Search among 11 crystals of three elements for an elastic constant C11 of 152 GPa (tolerance 7 GPa). Each candidate run separately, PBEsol in VASP 6.6.1. Earlier calculations give the following volume per atom for the candidates.

| candidate | volume per atom (Å³) |
|---|---|
| MgGeN2 (P3m1) | 11.971 |
| Sc3ZnC (Pm-3m) | 17.761 |
| BaTiF6 (R-3m) | 14.071 |
| Be4SeS3 (P-43m) | 14.832 |
| Ag3SBr (R3) | 21.133 |
| AlCuPt2 (I-4m2) | 13.859 |
| LuTlTe2 (R-3m) | 32.020 |
| YPtAs (half-Heusler) | 21.198 |
| NaGaSe2 (R-3m) | 21.374 |
| NaMgP (P4/nmm) | 21.097 |
| Cs3RbF4 (Im-3m) | 22.236 |

Previous results for crystals of three elements: larger volume per atom, mostly lower elastic constant C11. Used to order the candidates.

1. Began with Ag3SBr, which gives 86 GPa.
2. To bring the result up, Be4SeS3 is calculated next, with a smaller volume per atom of 14.832 Å³. It gives 152 GPa.

Accepted as the crystal looked for. Total: two runs.